This record follows a search for the biaxial strain in the (010) plane that brings the volume per atom of IrRuO4 (Cmmm) to 9.951 Å³, within 0.020 Å³. All runs used LDA in SIESTA. Calculations are available only at the following settings: -2.4, -1.6, -0.8 and 0 %.

The first run, at -0.8 %, gives 10.063 Å³. At this point the result is too high. It is known that stretching a crystal usually gives it more volume. The search therefore continues with -1.6 %, and the value becomes 9.944 Å³. With this result the target of 9.951 Å³ is met, and the search ends.